# Screening crystals of space group R3m by shear modulus

Which of 11 crystals of space group R3m has a shear modulus of 46 GPa, within 1 GPa? Candidates are calculated one at a time, using LDA in CP2K.

Earlier calculations supply the volume per atom for each candidate. The table below gives them.

| candidate | volume per atom (Å³) |
|---|---|
| Al4TeSe2S | 24.6 |
| Sn4TeSeS6 | 24.0 |
| MgHgS2 | 23.6 |
| MoSeS | 18.1 |
| Hg5Se2S3 | 26.1 |
| ZnCdTe2 | 30.4 |
| AlSbTe2Se | 26.7 |
| RbKIBr | 38.7 |
| GaAlSb2 | 28.1 |
| Al2AsP | 21.1 |
| Bi3SbS6 | 24.0 |

Among crystals of space group R3m, a larger volume per atom mostly goes with a lower shear modulus. Earlier results show this. The choice of candidate follows it.

Candidate one is GaAlSb2. Result: 33 GPa. That is too low. The next candidate has a smaller volume per atom: Al2AsP, at 21.1 Å³. It gives 46 GPa. This crystal meets the target of 46 GPa. The search stops.